The question was what thickness of a film with (001) faces brings the surface energy of ZrAs2 (Pnma) to 0.924 J/m², give or take 0.010 J/m². I searched for the answer with PET-OMat-S in UPET 0.3.1. The settings available to me are 4.6, 9.1, 13.7 and 18.2 Å, and nothing in between.

Starting at 18.2 Å, I got a value of 1.175 J/m². The value from my first run was too high, and that run had used the last setting available in that direction. That left one side only, so I tried 9.1 Å and got 1.142 J/m². The direction was right but the step too small, so the next run was at 4.6 Å, which gave 0.929 J/m². That falls within the tolerance, so I did not need further runs. It took three runs in all.